This page follows a search among 11 tin-doped crystals for a substitution energy of 3.43 eV, within 0.10 eV. Each candidate gets its own MACE-MPA-0+D3(BJ) calculation in MACE.

The table below lists the change in volume per atom of each candidate from earlier calculations.

| candidate | crystal structure | defect | change in volume (%) |
|---|---|---|---|
| Al4Te2SeS | P3m1 | Sn-doped, cell of 32 atoms | 1.41 |
| AlGaH6 | Imma | Sn-doped, cell of 32 atoms | 5.93 |
| Pd3P2S8 | P-3m1 | Sn-doped, cell of 26 atoms | 3.13 |
| MoSe2 | P6_3/mmc | Sn-doped, cell of 24 atoms | 2.52 |
| SbPO4 | P2_1/m | Sn-doped, cell of 24 atoms | 3.60 |
| Al3SbAs2 | P3m1 | Sn-doped, cell of 24 atoms | 0.28 |
| LiZnPS4 | I-4 | Sn-doped, cell of 35 atoms | 3.03 |
| Al3Ga3Sb4As2 | Cm | Sn-doped, cell of 24 atoms | 0.22 |
| AlGa5AsP5 | Pm | Sn-doped, cell of 24 atoms | 1.68 |
| ScAl2InN4 | I-4 | Sn-doped, −1% biaxial strain in the (001) plane, cell of 32 atoms | 0.00 |
| GaIn3S4 | P3m1 | Sn-doped, cell of 32 atoms | -0.01 |

Earlier results for tin-doped crystals show that those with a larger change in volume per atom mostly have a higher substitution energy. We use this to guide the choice. Our first calculation, for Sn-doped Al3Ga3Sb4As2, yields 0.70 eV. We need a higher result, so we take Sn-doped SbPO4, with a larger change in volume per atom of 3.60 %. The calculation gives 4.40 eV. Fitting a straight line to the last two results gives about 2.71 % for the change in volume per atom. The closest candidate left is Sn-doped MoSe2 (2.52 %), which yields 3.49 eV. That makes this crystal the one we want, and we stop here.